Crystals of space group Cm selected by their transverse speed of sound

Using MACE-MPA-0 in MACE, we calculate the transverse speed of sound of 11 crystals of space group Cm one at a time until one reaches 1.031 km/s, within 0.050 km/s. Earlier calculations give the mean nearest-neighbour distance of each candidate, as listed in the following table.

| candidate | mean nearest-neighbour distance (Å) |
|---|---|
| Co3NiCu2 | 2.4588 |
| La3ScO6 | 2.2254 |
| Sc2GeSnO7 | 1.8925 |
| Al3In2As4P | 2.4712 |
| Mg2Al3InO8 | 1.9252 |
| Ba3Ti2SnO9 | 2.1485 |
| Al2CoPd6 | 2.5911 |
| GaIn5As3N3 | 2.2601 |
| La4TeS3O4 | 2.3495 |
| GeSnPb3 | 2.8325 |
| Ge4Sn3C3 | 2.1872 |

Among crystals of space group Cm, a larger mean nearest-neighbour distance has mostly gone together with a lower transverse speed of sound in earlier results, and the search makes use of this.

Starting with Al2CoPd6, we obtain a transverse speed of sound of 2.193 km/s. Being above the target, this result leads us to GeSnPb3, which has a larger mean nearest-neighbour distance of 2.8325 Å. The calculation returns 1.023 km/s. The search thus ends with this crystal, which matches the target of 1.031 km/s within the tolerance. In total it took two runs.